For Si7Ge (Cm), the share of Si replaced by Al giving a distance to the site's neighbours of 2.4737 Å, with a tolerance of 0.0010 Å, was searched for. The calculations were carried out at the CHGNet 0.3.0 level using the chgnet package. Calculations can be performed only at the following settings: 0, 3.57, 7.14 and 14.29 %.

The starting point was 0 %, for which 2.3714 Å was found. A value below the target was obtained in the first run, which used a setting at one end of the range. The search is therefore continued on the one remaining side, with 3.57 %. The result is 2.4736 Å. The tolerance is met, and the search is concluded with two runs in total.